Screening films that contain phosphorus for a specified electron affinity

The aim here is to identify, among 17 films that contain phosphorus, a crystal whose electron affinity equals 3.941 eV within 0.060 eV. Candidates are calculated one after another with r2SCAN in GPAW. The band gap of each candidate is known from earlier calculations and is listed below.

\begin{tabular}{lrrr}
\hline
candidate & crystal structure & film & band gap (eV) \\
\hline
Al4InSb4P(100) & I-4 & 19.2 Å & 0.82 \\
Al2InP3(11-20) & P3m1 & 8.0 Å & 1.76 \\
K4HgP2(11-20) & R-3m & 11.2 Å & 0.89 \\
Al2BAsP2(100) & I-4m2 & 7.3 Å & 0.41 \\
AlInSbP(11-20) & R3m & 8.5 Å & 1.40 \\
BPS4(100) & I-4 & 10.6 Å & 2.41 \\
CaCd2P2(11-20) & P-3m1 & 6.5 Å & 0.78 \\
InP(11-20) & wurtzite & 4.2 Å & 2.28 \\
In3SbP2(010) & Imm2 & 6.4 Å & 0.32 \\
AlInP2(100) & P-4m2 & 6.0 Å & 0.74 \\
Al4Sb2AsP(010) & Cm & 10.4 Å & 0.81 \\
Cd2PI(11-20) & P3m1 & 6.5 Å & 1.79 \\
Al4SbAs2P(11-20) & P3m1 & 6.1 Å & 1.00 \\
Al2SbP(11-20) & R3m & 4.1 Å & 2.18 \\
Al5AsP4(100) & Imm2 & 7.8 Å & 1.75 \\
Cd2PCl(11-20) & R3m & 6.5 Å & 1.69 \\
Al6SbAs3P2(010) & Cm & 6.1 Å & 1.19 \\
\hline
\end{tabular}

The choice is guided by a trend in earlier results for films that contain phosphorus: those with a larger band gap mostly show a smaller electron affinity. The search begins with Al2SbP(11-20), whose electron affinity is calculated to be 3.609 eV. This result is too low, so a crystal with a smaller band gap is taken next: Cd2PI(11-20), with a band gap of 1.79 eV. It gives 3.698 eV. The last two results, joined by a straight line, point to a band gap of about 0.73 eV. This is best matched among the remaining candidates by AlInP2(100) (0.74 eV), for which the value is 4.793 eV. A straight line through the preceding two results meets the target at a band gap of approximately 1.56 eV. The candidate closest to this is Cd2PCl(11-20), with 1.69 eV, and it yields 3.864 eV. Being too low, this value points to a crystal with a smaller band gap. AlInSbP(11-20), with 1.40 eV, is calculated next and gives 3.919 eV. After five runs, AlInSbP(11-20) is found to meet the target, with 3.919 eV.